## The pressure at which Sc6InN7 (R-3m) reaches the target density

The task is to determine the pressure that brings the density of Sc6InN7 (R-3m) to 5.05 g/cm³ ± 0.01 g/cm³, by calculations with optB88-vdW in CP2K 2026.2. Calculations are available only at 0, 2, 4 and 6 GPa.

At 0 GPa, the starting point, the result is 4.90 g/cm³. It is established that pressure raises the density. With the value so far too low, the search continues at 4 GPa. The result is 5.00 g/cm³. The last two runs, joined by a straight line, meet the target near 6.0 GPa. Of the available settings, 6 GPa is closest. It gives 5.04 g/cm³. This is within the tolerance, and the search ends.